To find a crystal among 15 crystals of three elements whose mean nearest-neighbour distance equals 2.34 Å within 0.04 Å, we calculated the mean nearest-neighbour distance candidate by candidate using PBE+D3(BJ) in VASP 6.6.1. For all candidates, the mean atomic mass is available in advance and is summarized below.

```
candidate         mean atomic mass (u)
MgB2Br8 (P-3m1)                  62.29
ZrSnCl8 (P2)                     49.35
InAuO2 (P4mm)                    85.95
GaAlAs2 (P-4m2)                  61.64
ZnCdO2 (R3m)                     52.45
CrMoS4 (P-6m2)                   46.03
AlBN2 (Amm2)                     16.45
SnSeS (P-6m2)                    76.58
Hg2AsCl (R3m)                   127.89
CaHg2P2 (I4/mmm)                100.64
AlAuH4 (Cmmm)                    38.00
W4Se3S5 (Pm)                     94.38
Re2TeSe3 (P-3m1)                122.82
PdTeS (P3m1)                     88.69
BiSbTe3 (Pmc2_1)                142.71
```

For crystals of three elements, a higher mean atomic mass has mostly been found alongside a larger mean nearest-neighbour distance in earlier results, which informed the order in which candidates were examined. The first candidate, GaAlAs2, gives a mean nearest-neighbour distance of 2.46 Å. As the value lies above the target, the search continued with ZrSnCl8, which has a lower mean atomic mass of 49.35 u and gives 2.40 Å. A straight line through the last two results puts the target at a mean atomic mass of about 37.06 u. Of those left, AlAuH4 comes nearest (38.00 u), and it gives 1.64 Å. A straight line through the last two results puts the target at a mean atomic mass of about 48.45 u. Of the candidates left, CrMoS4 comes nearest, with 46.03 u. It gives 2.34 Å. This candidate is accordingly the crystal in question, which brought the search to an end.